A search among films that contain cadmium for a wanted value of band gap

The question is which of 8 films that contain cadmium has a band gap of 1.2 eV, within 0.1 eV. The band gap was calculated for one candidate at a time, with PBEsol in the unnamed code.

For each candidate, the mean nearest-neighbour distance from earlier calculations is as follows.

```
candidate           crystal structure    film  mean nearest-neighbour distance (Å)
MgZn2CdS4(11-20)                 P3m1   5.9 Å                                 2.31
CdHg4S5(11-20)                    R3m   8.3 Å                                 2.47
Mg2CdHgTe4(11-20)                P3m1  11.4 Å                                 2.76
Zn2Cd3Te3S2(11-20)                R3m   6.4 Å                                 2.51
Cd4TeS3(11-20)                   R-3m   5.8 Å                                 2.69
ZnCd2Hg3Te3S3(010)                 Cm  13.0 Å                                 2.50
Be2CdHgS4(11-20)                 P3m1   7.5 Å                                 2.20
Cd5Te3Se2(100)                  I-4m2   9.0 Å                                 2.67
```

Earlier results for films that contain cadmium show that those with a larger mean nearest-neighbour distance mostly have a smaller band gap, and this is used to guide the choice of candidates.

For the first candidate, Zn2Cd3Te3S2(11-20), the band gap comes out as 1.7 eV. Since the result is above the target, I chose a crystal with a larger mean nearest-neighbour distance, namely Cd5Te3Se2(100) (2.67 Å), which gave 1.2 eV. This is the crystal in question, and the search ends after two runs.